The in-plane stress of ZrSi4GeN8 (I-4) should come to 1.90 GPa, give or take 0.40 GPa. We vary the biaxial strain in the (001) plane and compute the in-plane stress with r2SCAN in VASP 6.6.1. The search is limited to -1.6, -0.8, +0.8 and +1.6 %. Runs at other settings are not possible.

First run: -0.8 %, giving -2.00 GPa. The current value is too low, and more stretching needs more tensile stress. We therefore try +1.6 % and get 4.03 GPa. From the last two runs, a straight line hits the target at roughly +0.75 %. At +0.8 %, the closest setting, the result is 1.95 GPa. This is within the tolerance, so the search ends.